### Tuning the lattice parameter a of Co3IrSi3Ge (R3) by pressure

For Co3IrSi3Ge (R3), the lattice parameter a depends on the pressure. This search finds the pressure that gives a lattice parameter a of 6.3733 Å, within 0.0040 Å. The calculations are done with SevenNet-l3i5 in SevenNet 0.13.0. Only the settings 0, 1.5, 3, 4.5 and 6 GPa are available for runs.

The starting setting is 0 GPa. The calculated value there is 6.4336 Å. The current value is too high. It is known that pressure usually shortens the lattice parameters. The search therefore moves to 1.5 GPa, which gives 6.4121 Å. The last two results define a straight line. This line meets the target at about 4.2 GPa. The next run uses the nearest setting, 4.5 GPa, and gives 6.3756 Å. This value lies within the tolerance. The search is complete after three runs.

All runs from this workflow are collected in the following table. They appear in the order of execution.

| pressure (GPa) | a (Å) |
|---|---|
| 0 | 6.4336 |
| 1.5 | 6.4121 |
| 4.5 | 6.3756 |